To find a transverse speed of sound of 1.423 km/s within 0.080 km/s among 9 crystals that contain tin, the candidates are calculated one by one with MACE-MPA-0 in MACE.

Earlier calculations give the mean nearest-neighbour distance of each candidate, listed in the following table.

```
candidate   structure  mean nearest-neighbour distance (Å)
CoAuSn8          C222                               2.7201
Sc2SnPbO6         R-3                               2.1178
HfSiSn2O8        Cmmm                               1.9297
Co6SiGeSn         P-6                               2.3163
BeAg2SnSe4        I-4                               2.3974
Li8ZrSnO8        Amm2                               1.9806
InAu6Sn         P-6m2                               2.9211
ZnSnSb2         I-42d                               2.7082
Sn5Te2Se3        R-3m                               3.0659
```

Among crystals that contain tin, a larger mean nearest-neighbour distance mostly goes with a smaller value of transverse speed of sound, according to earlier results. The search makes use of this.

The search starts with HfSiSn2O8, whose transverse speed of sound comes out as 3.914 km/s. To bring the value down, the next candidate is InAu6Sn, with a larger mean nearest-neighbour distance of 2.9211 Å. Its result is 0.787 km/s. A straight line through the last two results places the target at a mean nearest-neighbour distance of about 2.7195 Å. Of the remaining candidates, CoAuSn8 comes closest with 2.7201 Å, and it gives 1.458 km/s. This crystal fulfils the condition, which concludes the search.